**Finding the strain along [100] under uniaxial stress that gives EuGd2O3 (Imm2) a desired density**

This section seeks the strain along [100] under uniaxial stress at which EuGd2O3 (Imm2) attains a density of 7.075 g/cm³, to within 0.005 g/cm³, using MACE-MPA-0 as implemented in MACE 0.3.16. Calculations are available only at 0, +1.5, +3 and +4.5 %, so the answer can be given only in terms of these settings.

Starting at 0 %, the first run returns 7.175 g/cm³.

The present value is too high. Given that stretching a crystal usually lowers its density, the appropriate step is towards +1.5 %, and the run at that setting returned 7.137 g/cm³.

A linear estimate based on the last two runs puts the target near +3.9 %. Since the closest setting available is +4.5 %, the run is made there, with a result of 7.073 g/cm³.

The result is thus within the tolerance, which concludes the search after three runs.